The aim is to find which of 12 silicon-doped crystals that contain phosphorus has a substitution energy of 0.82 eV, within 0.06 eV. The substitution energy is calculated with PET-OMat-S in UPET, one candidate at a time.

Earlier calculations give the change in volume per atom of each candidate, listed below.

```
candidate   crystal structure                      defect  change in volume (%)
AlGa3P4                 P-4m2  Si-doped, cell of 32 atoms                 0.759
SrCuP                P6_3/mmc  Si-doped, cell of 24 atoms                 1.298
AlB2P3                 Cmc2_1  Si-doped, cell of 72 atoms                -0.420
Al3Ga3PN5                P3m1  Si-doped, cell of 36 atoms                -0.179
Li2PNO2                Cmc2_1  Si-doped, cell of 36 atoms                 1.997
Ta2AsP                   Imm2  Si-doped, cell of 36 atoms                 0.367
AlGa5As3P3                 Pm  Si-doped, cell of 24 atoms                -0.157
Ga3In3As5P                 R3  Si-doped, cell of 48 atoms                -1.187
Cu3PSe4                Pmn2_1  Si-doped, cell of 32 atoms                 0.039
Al2Ga5As6P                R3m  Si-doped, cell of 42 atoms                -0.070
Y2PF3                    Cmmm  Si-doped, cell of 24 atoms                 1.989
Li3PO4                 Pmn2_1  Si-doped, cell of 32 atoms                 1.310
```

In silicon-doped crystals that contain phosphorus, earlier results link a larger change in volume per atom mostly to a higher substitution energy. This trend guides which candidate comes next.

The substitution energy of Si-doped SrCuP, the first candidate, comes out as 1.61 eV. To lower the result, Si-doped Ta2AsP is chosen for its smaller change in volume per atom of 0.367 %. It gives 1.42 eV. Too high, so we move to a smaller change in volume per atom: Si-doped AlGa5As3P3, with -0.157 %, gives 1.36 eV. This is too high, so a crystal with a smaller change in volume per atom is next: Si-doped AlB2P3, at -0.420 %. It gives 0.81 eV. Si-doped AlB2P3 meets the target with 0.81 eV, after four runs.